Screening crystals of four elements for a target band gap

Among 16 crystals of four elements, we look for one with a band gap of 1.44 eV within 0.10 eV, calculating candidates one at a time with PBEsol in CP2K.

The formation energy of each candidate, known from earlier calculations, is listed below.

\begin{tabular}{lrr}
\hline
candidate & structure & formation energy (eV/atom) \\
\hline
Ca2TaBiO6 & C2/m & -2.643 \\
HfSi2GeO8 & I-4m2 & -2.526 \\
Ti3MoSi3Ge & Pmm2 & -0.460 \\
SrMnSO6 & P312 & -1.833 \\
CuGeTeSe & P4/mmm & -0.063 \\
Cd4TeSe2S & P3m1 & -0.506 \\
Al2GaBN4 & I-42m & -1.120 \\
Pd3PtSi2Ge2 & Pm & -0.539 \\
Ba2ZrTiO6 & Pmm2 & -3.300 \\
SrHfCO & P3m1 & -1.495 \\
SnSbClO2 & Cmcm & -1.250 \\
Sc4GaInN6 & Cm & -1.361 \\
LaTi2BiO6 & R32 & -2.676 \\
LuScTi2O7 & C2/m & -3.374 \\
Ta4Fe4Bi3Sb & P-43m & 0.132 \\
BaZr2PbO6 & Pmm2 & -2.973 \\
\hline
\end{tabular}

For crystals of four elements, earlier results indicate that the band gap is mostly smaller where the formation energy is higher. This guides the choice.

The search begins with LuScTi2O7, with a band gap of 3.64 eV. The value exceeds the target, so SnSbClO2, with a higher formation energy of −1.250 eV/atom, comes next and gives 1.29 eV. Linearly, the last two results point to a formation energy of about −1.386 eV/atom. Among the remaining candidates, Sc4GaInN6 (−1.361 eV/atom) is closest. It gives 1.12 eV. Sc4GaInN6 moved away from the target despite the rule of thumb, showing that the formation energy does not decide alone. The search continues. Since the result is too low, we turn to a lower formation energy and take SrMnSO6 (−1.833 eV/atom). It gives 0.98 eV. The result for SrMnSO6 runs against the rule of thumb and lies further from the target, so more than the formation energy matters. We continue. A lower formation energy should raise the result, so HfSi2GeO8 (−2.526 eV/atom) is calculated next, giving 1.51 eV. This result is within tolerance of the target, so this is the crystal sought.